The task is to find the pressure that brings the maximum zone-centre phonon frequency without LO shift of ScInN2 (R-3m) to 624.7 cm⁻¹. A deviation of up to 1.0 cm⁻¹ is accepted. We use PET-MAD-S 1.6+D3(BJ) in UPET 0.3.1. The available settings are 0, 2, 4 and 6 GPa. No others can be used.

The search begins at 0 GPa, with a result of 616.5 cm⁻¹.

The search started from an extreme setting. That run gave a value that was too low. All remaining settings therefore lie on one side. The next choice was 4 GPa, which gave 632.5 cm⁻¹.

A linear estimate from the last two runs points to about 2.1 GPa. We run the closest setting, 2 GPa, and get 624.8 cm⁻¹.

With 624.8 cm⁻¹ at 2 GPa, the target is met. This took three runs.